What biaxial strain in the (001) plane gives Li5GaTeN2 (P4/mmm) a maximum zone-centre phonon frequency without LO shift of 819.2 cm⁻¹, within 0.8 cm⁻¹? PET-MAD-S 1.6 calculations in UPET 0.3.1 provide the answer. The choice is limited to -1, -0.5, 0, +0.5 and +1 %, since runs are possible only there.

Starting at 0 %, the value is 826.5 cm⁻¹. This is too high, and one run does not show which way to go, so a second run follows at −1 %. It gives 818.9 cm⁻¹. The result is within the tolerance, and no further run is needed.